Goal: among 13 films that contain gallium, a crystal with an ionisation energy of 4.799 eV (within 0.040 eV). Each candidate was run singly with PBE in VASP.

The table below records the mean nearest-neighbour distance of the candidates, taken from earlier calculations.

```
candidate,crystal structure,film,mean nearest-neighbour distance (Å)
AlGa2Sb3(11-20),P3m1,6.6 Å,2.6880
Al2GaP3(100),I-4m2,5.8 Å,2.3561
GaIn2As2P(11-20),P3m1,8.4 Å,2.5219
AlGaInAs3(11-20),P3m1,4.2 Å,2.4639
Al2GaIn2Sb5(11-20),R3m,4.5 Å,2.7036
GaAlSb2(11-20),R3m,8.8 Å,2.6819
Ga2InSb3(010),Imm2,20.2 Å,2.7138
Ga3BiAs2(100),I-4m2,8.5 Å,2.5311
Al2Ga2InSb5(11-20),R3m,8.9 Å,2.7016
Ga4CdAs4Se(11-20),R3m,6.2 Å,2.4825
Al2Ga2C3(11-20),R-3m,8.4 Å,1.9817
GaN(10-10),wurtzite,11.2 Å,1.9107
GaIn5As6(010),Cm,19.4 Å,2.6001
```

Among films that contain gallium, a larger mean nearest-neighbour distance had mostly gone with a lower ionisation energy in earlier results. The search was steered by this.

Run 1 was on Ga4CdAs4Se(11-20). The ionisation energy came to 5.127 eV. Too high, so a crystal with a larger mean nearest-neighbour distance was taken next: AlGa2Sb3(11-20) (mean nearest-neighbour distance 2.6880 Å). It gave 4.695 eV. A straight line through the last two results put the target at a mean nearest-neighbour distance of about 2.6385 Å. Of those left, GaIn5As6(010) came nearest (2.6001 Å) and gave 4.784 eV. Its result lay within the tolerance, so this was the crystal looked for. The search ended after three runs.